We want the biaxial strain in the (001) plane at which the volume per atom of GaAgHg2Te4 (I-42m) comes to 31.836 Å³, give or take 0.020 Å³. Calculations with PBEsol in VASP 6.6.1 should tell us. Keep in mind that the calculations can only be done at -2.25, -1.5, -0.75 and 0 %.

At 0 %, the first result is 32.152 Å³. So far the result is too high. We know that stretching a crystal usually gives it more volume, so that points to -0.75 % as the next setting. It gives 31.998 Å³. A linear estimate from the last two points puts the target near -1.54 %, so we run the closest setting, -1.5 %, and get 31.832 Å³. Good enough: it is inside the tolerance band around 31.836 Å³, so no further runs are needed.